**Locating a crystal with a set formation energy among crystals that contain niobium**

Sought: one of 13 crystals that contain niobium with a formation energy of −3.164 eV/atom, within 0.100 eV/atom. Candidates are calculated one at a time with MACE-MPA-0+D3(BJ) in MACE 0.3.16. Each candidate is listed with its known mean atomic mass:

| candidate | mean atomic mass (u) |
|---|---|
| Ca2ScNbO6 (Pmm2) | 31.4 |
| LuNbSi2O8 (I-4m2) | 37.7 |
| Rb3TaNb2O9 (Cm) | 51.1 |
| Na2TaNbO6 (R-3) | 41.6 |
| NbCuO3 (Cc) | 40.9 |
| KLiTaNbO6 (R3) | 41.6 |
| NaLiNb2Br12 (Pc) | 73.4 |
| NbReWS6 (Cm) | 72.8 |
| NaLiNb2Se6 (R3) | 69.0 |
| Li4NbBi2SbO12 (Imm2) | 42.6 |
| NbCuO3 (R3c) | 40.9 |
| La3NbO7 (Pnma) | 56.5 |
| NbCu3Te3Se (R3m) | 93.2 |

Earlier results for crystals that contain niobium show that a higher mean atomic mass mostly goes with a higher formation energy. This guides the choice of candidates. For Rb3TaNb2O9, the first candidate, the formation energy is −2.650 eV/atom. This is too high, so the next candidate has a lower mean atomic mass: Na2TaNbO6, with 41.6 u. It gives −2.738 eV/atom. Too high. Next is a crystal with a lower mean atomic mass: Ca2ScNbO6, at 31.4 u. It gives −3.189 eV/atom. This is within the tolerance, and the search stops at this crystal after three runs.